Searching among crystals of four elements for a target formation energy

Out of 17 crystals of four elements, I looked for one with a formation energy of −1.9406 eV/atom, within 0.1000 eV/atom. Each candidate was calculated in turn using PBE in CP2K.

The volume per atom of each candidate is already known from earlier calculations and is listed in the table below.

```
candidate,volume per atom (Å³)
Sc2AlGaO6 (R3),10.65
AlGaSbAs (R3m),26.88
ZrSi4SnC4 (Imm2),13.33
Rb2InAuI6 (P4/mmm),42.93
HfTaPb2O6 (P4/mmm),13.83
SrSn2PbO6 (P4/mmm),14.28
KLaSn2O6 (P4/mmm),14.11
BaCaTi2O6 (Amm2),12.77
ZrTi2WSi4 (Pm),15.36
KTiSn2O6 (Amm2),20.34
CrOsW2O12 (Imm2),13.35
GaInCdSe4 (I-4),28.52
TaWSi3Ge (Amm2),14.59
Sr2MgWO6 (Fm-3m),12.85
GaInSbN (Pmm2),22.03
TiTa4Al18W (Cmmm),15.72
HfGe2SnO8 (C222),12.77
```

Among crystals of four elements, previous results show that the formation energy is mostly higher where the volume per atom is larger, so the choice was guided by the volume per atom.

The first candidate is SrSn2PbO6, and its formation energy comes out as −1.6199 eV/atom. Since the result is too high, I moved to BaCaTi2O6, whose volume per atom is smaller at 12.77 Å³, and this gives −3.1024 eV/atom. Since the result is too low, I moved to KLaSn2O6, whose volume per atom is larger at 14.11 Å³, and this gives −1.9291 eV/atom. This lies close enough to the target of −1.9406 eV/atom, so the search ended with this crystal after three runs.